Searching films with (110) faces for a target electron affinity

Here the question is which of 10 films with (110) faces gives an electron affinity of 3.683 eV. A deviation of 0.040 eV is allowed. The electron affinity is calculated candidate by candidate, using LDA in GPAW 26.7.0. A separate method was used for the structures. They were relaxed with PBEsol first. For each candidate, the band gap has already been calculated. The values are collected below.

| candidate | crystal structure | film | band gap (eV) |
|---|---|---|---|
| Be5Sn5Sb4P6(110) | – | 10 Å, Sb at the surface | 0.453 |
| BaSrTe2(110) | – | 10 Å, Sr at the surface | 1.543 |
| ZnS(110) | zinc blende | 9.5 Å | 2.338 |
| CdSe(110) | zinc blende | 6.5 Å | 1.337 |
| Ga2SbAs(110) | – | 9 Å, As at the surface | 0.539 |
| SiGe(110) | zinc blende | 17.7 Å, H-capped | 0.731 |
| Cd2SeS(110) | P4/mmm | 5.5 Å | 0.505 |
| MgCdTe2(110) | I-42d | 11.4 Å | 1.776 |
| Pb2SeS(110) | P4mm | 15.3 Å | 0.572 |
| InAs(110) | zinc blende | 17.2 Å | 0.302 |

Among films with (110) faces, a larger band gap mostly goes with a smaller electron affinity. Earlier results show this. We use it to pick the next candidate.

BaSrTe2(110) is calculated first. The result is 3.002 eV. This lies below the target. A smaller band gap should help. InAs(110) is taken next, with a band gap of 0.302 eV. The result is 4.719 eV. Use a straight line through the two latest results. It suggests a band gap of about 1.051 eV. The nearest candidate left is CdSe(110), at 1.337 eV. It gives 4.484 eV. The search ends here without a match. The results so far and the guiding rule place the wanted band gap between 1.337 eV and 1.543 eV. No untried candidate falls in that range. The closest result came from BaSrTe2(110), with 3.002 eV.